Finding the share of Si replaced by Sn that gives Si3GeO8 (P2/m) its target density

This memo tracks a search: for Si3GeO8 (P2/m), what share of Si replaced by Sn brings the density to 5.509 g/cm³ within 0.100 g/cm³? Each run uses rigid-ion Morse in LAMMPS. The choice is restricted to the settings we can actually run, which are 0, 33.3, 66.7 and 100 %.

At 0 %, the first result is 4.581 g/cm³.

The starting run used an end-of-range setting, and the result undershot. Only one side is left to try, so 33.3 % comes next, with a result of 5.499 g/cm³. Close enough to the target of 5.509 g/cm³, so we are done after two runs.